Which strain along [010] under uniaxial stress yields the wanted transverse strain for TaNbAsP (Cm)

Runs with PET-OMAD-S in UPET search for the strain along [010] under uniaxial stress that brings the transverse strain of TaNbAsP (Cm) to 0.52 %, within 0.05 %. Runs are possible only at -1.5, -0.75, +0.75 and +1.5 %.

The first run, at -0.75 %, gives 0.25 %.

The value so far is too low. Since a crystal that is stretched in one direction usually shrinks across it, the next setting is -1.5 %. It gives 0.52 %. Close enough to 0.52 %. The search stops after two runs.